# Tuning the in-plane stress of CrAgTeSe (R3m) by biaxial strain in the (0001) plane

This search looks for the biaxial strain in the (0001) plane at which CrAgTeSe (R3m) has an in-plane stress of -0.88 GPa, within 0.20 GPa. Each run uses optB88-vdW in VASP. Runs are available only at -3, -1.5, +1.5 and +3 %.

Starting at +1.5 %, the calculation gives 0.96 GPa. The last result was too high. The next setting was chosen on the side indicated by a known effect. That effect is that more stretching needs more tensile stress. With -1.5 %, the value is -0.81 GPa. The target of -0.88 GPa is reached within the tolerance. The search ends here after two runs.